We search for the biaxial strain in the (110) plane that brings the Fermi velocity of TiCrN2 (P4/mmm) to 6.047 ×10⁵ m/s within 0.030 ×10⁵ m/s, using r2SCAN+rVV10 in VASP. A prior PBEsol relaxation fixes the structures used here. We can run calculations only at -2.4, -1.2, 0, +1.2 and +2.4 %.

Starting at 0 %, the result is 6.271 ×10⁵ m/s. The value exceeds the target. A single run gives no direction, so we try -1.2 % next and get 6.413 ×10⁵ m/s.

A straight line through the last two runs reaches the target at about +1.9 %. The nearest available setting is +2.4 %, which gives 6.002 ×10⁵ m/s. The runs at 0 % and +2.4 % enclose the target. A run at +1.2 %, between the two, yields 6.129 ×10⁵ m/s. This search ends without a qualifying setting. The neighbouring settings +1.2 % and +2.4 % bracket the target of 6.047 ×10⁵ m/s, and neither falls within the tolerance. The closest result belongs to +2.4 %, at 6.002 ×10⁵ m/s. Linear interpolation between the two results gives about +2.0 % for the target.

The following table collects all runs from this study in the order they were carried out.

| strain (%) | mean Fermi velocity (×10⁵ m/s) |
|---|---|
| 0 | 6.271 |
| -1.2 | 6.413 |
| 2.4 | 6.002 |
| 1.2 | 6.129 |